## The biaxial strain in the plane normal to [001] at which CaF2 (fluorite) reaches a chosen band gap

Using r2SCAN in the unnamed code, I searched for the biaxial strain in the plane normal to [001] at which the band gap of CaF2 (fluorite) equals 7.25 eV, within a tolerance of 0.04 eV. As it stands, we can compute results at -4.89, -0.29, -0.23, 0 and +4.95 % and at no other settings.

The starting point was -0.29 %, where the result was 8.05 eV. Since the value was too high and the direction was not yet known, I made a second run at 0 %, obtaining 8.03 eV. Since the last step helped but did not go far enough, I continued to +4.95 %, which gave 7.23 eV. With this result the target is met within the tolerance, after three runs. Interpolating between the runs, exactly 7.25 eV would be reached at about +4.8263 %.